We seek the biaxial strain in the (0001) plane that brings the effective hole mass of Mo4SeS7 (P3m1) to 1.05 mₑ. The tolerance is 0.01 mₑ. Calculations use optB88-vdW in VASP. Before these calculations, all structures had been relaxed with PBE+D3(BJ). Calculations are available only at -1.5, -1, -0.5 and 0 %.

At 0 %, the result is 0.94 mₑ. The search began at an end of the available settings. That result falls short of the target. The next candidate is -0.5 %, on the only side left. It yields 1.00 mₑ. The last two runs suggest, by a straight line, about -0.92 %. The closest setting we can use is -1 %. It yields 1.05 mₑ. The tolerance is met, and the search ends here.